At what number of layers does CdH2O2 (P-3m1) reach a band gap of 1.80 eV, within 0.02 eV? To find out, I run calculations with PBE+D3(BJ) in VASP 6.6.1. The calculations can be set up at 1, 2, 3 and 4 layers, and at no other settings.

Starting at 3 layers, the calculation gives 1.86 eV.

That is higher than wanted. A second run at 4 layers, to find the direction, gives 1.80 eV.

With this result inside the tolerance, the search is complete after two runs.